Searching among crystals that contain iron for a crystal with a chosen density of states near the Fermi level

Calculations at the PBEsol level in GPAW 26.7.0 are used here to find, one by one, which of 13 crystals that contain iron has a density of states near the Fermi level of 1.03 states/eV per atom, within 0.02 states/eV per atom. Before these calculations, all structures were relaxed with LDA.

The table gives the known mean atomic mass of every candidate.

```
candidate           mean atomic mass (u)
FeHO2 (Cmcm)                          22
MnFe3 (P4/mmm)                        56
La2AlFeO6 (P4/mmm)                    46
TiFeCoRe (P4mm)                       87
Fe3NiB2 (Fmm2)                        41
MnFe3 (P-6m2)                         56
Ti2FeS4 (C2/m)                        40
Fe4Co3Pd (Im-3m)                      63
MnFe (CsCl type)                      55
Fe4Si3Pb (R3)                         64
FeO (rock salt)                       36
BiFeO3 (R3c)                          63
LiFeS2 (P-3m1)                        32
```

Among crystals that contain iron, a higher mean atomic mass has mostly gone with a higher density of states near the Fermi level in earlier results, and the choice here follows this.

Starting with La2AlFeO6, the calculation gives 0.31 states/eV per atom. Too low. Next is TiFeCoRe, whose mean atomic mass of 87 u is higher, with a result of 1.24 states/eV per atom. Since the result is too high, Fe4Co3Pd is chosen next for its lower mean atomic mass of 63 u, and it gives 1.04 states/eV per atom. Being within the tolerance, this crystal concludes the search.